For AlN (zinc blende) we set out to find the thickness of a film with (110) faces at which its band gap reaches 3.288 eV, within 0.010 eV, by calculation with r2SCAN in the unnamed plane-wave code. The calculations could only be carried out at 6.2, 9.3, 12.4 and 15.6 Å, so the answer has to be read from these settings.

A first run at 12.4 Å yielded 3.243 eV.
As the value fell short of the target and one point could not show the way, we added a run at 15.6 Å, which returned 3.292 eV.
This lies within the tolerance, so the search ended here after two runs.